Locating a crystal with a set band gap among crystals that contain gallium

Objective: a band gap of 2.494 eV ± 0.100 eV among 9 crystals that contain gallium. Method: PBEsol in the unnamed plane-wave code, one candidate per run.

Starting point: formation energy per candidate, from earlier calculations.

| candidate | structure | formation energy (eV/atom) |
|---|---|---|
| GaCd2AgSe4 | I-42m | −0.488 |
| LuAlGa2O6 | Cm | −2.528 |
| TiGa2 | I4/mmm | −0.251 |
| Cs2LiGaH5F | Cm | −0.694 |
| GaIn3Sb4 | R3m | −0.072 |
| ScGa3O6 | Cm | −2.280 |
| Al2GaInSbAs3 | Cm | −0.241 |
| GaIn3SbN3 | Pm | 0.080 |
| Al3Ga5N8 | I-4m2 | −0.905 |

In earlier results for crystals that contain gallium, formation energies and band gaps mostly moved in opposite directions: a higher formation energy, a smaller band gap. This trend guides the selection here.

Run 1: GaIn3SbN3, 0.000 eV. Too low. Moving to a lower formation energy, ScGa3O6 (−2.280 eV/atom) is calculated and yields 2.781 eV. This is too high, so a crystal with a higher formation energy is next: Al3Ga5N8, with −0.905 eV/atom. It gives 2.500 eV. That matches the target of 2.494 eV, so this crystal is the one sought. The search is complete after three runs.